This search determines the biaxial strain in the (010) plane that gives SnPb2Te2Se (Imm2) a band gap of 0.30 eV within 0.01 eV. Each run is an r2SCAN calculation in GPAW. Results can be obtained for -1.6, -0.8, 0, +0.8 and +1.6 %, and for no setting in between or beyond.

Starting at 0 %, the result is 0.42 eV.

Since the result is too high and the direction of change is unknown from one point, a run at +0.8 % is added. It yields 0.47 eV.

The last two runs define a straight line that meets the target at about -1.92 %. Running at the nearest available setting, -1.6 %, gives 0.30 eV.

The result lies close enough to the target of 0.30 eV, so no further run is needed.